Which biaxial strain in the (001) plane brings the strain normal to the plane of TiWO5 (Pm) to -1.283 %, within 0.200 %, can be answered with PBEsol calculations in GPAW 26.7.0, and that is what was done here. We can run the calculation at -2, -1, +1 and +2 % and at no other setting.

The search begins at -1 %, which gives 0.876 %. At this point the result is too high. We know that a crystal that is stretched in a plane usually gets thinner across it, so the search moves to +2 %, and that run gives -1.245 %. That meets the target within the tolerance, so we can stop here.